Finding which of the crystals of space group P-3m1 reach a wanted volume per atom

The aim is to find which of 12 crystals of space group P-3m1 has a volume per atom of 13.409 Å³, within 0.600 Å³. The volume per atom is calculated for one candidate at a time, with MS2 in VASP. The candidates and their known mean atomic masses are listed below.

\begin{tabular}{lr}
\hline
candidate & mean atomic mass (u) \\
\hline
In3Pt2 & 147 \\
La2O3 & 65 \\
Y2O3 & 45 \\
Mg2ZnN2 & 28 \\
Li2ZrN2 & 27 \\
In3Pd2 & 111 \\
CuAu5Sn6 & 147 \\
Mg3Sb2 & 63 \\
In3Ni2 & 92 \\
Cd3Pd2 & 110 \\
KTlBr2 & 101 \\
Ni5CuSn6 & 89 \\
\hline
\end{tabular}

For crystals of space group P-3m1, earlier results link mean atomic mass and volume per atom. Those with a higher mean atomic mass mostly have a larger volume per atom. This relation guides the choice.

1. The search starts with Cd3Pd2, which gives 19.389 Å³.
2. Since the result is too high, Mg3Sb2 is chosen next for its lower mean atomic mass of 63 u. It yields 25.876 Å³.
3. The result for Mg3Sb2 moved away from the target, against the rule of thumb. The mean atomic mass is therefore not all that counts. Since the result is too high, Li2ZrN2 is chosen next for its lower mean atomic mass of 27 u. It yields 10.015 Å³.
4. A straight line through the last two points indicates a mean atomic mass of about 35 u, and Mg2ZnN2, whose mean atomic mass of 28 u is the nearest among the rest, returns 11.184 Å³.
5. Since the result is too low, Y2O3 is chosen next for its higher mean atomic mass of 45 u. It yields 13.456 Å³.

The result meets the target of 13.409 Å³ within the tolerance. This crystal is the one sought, and the search ends after five runs.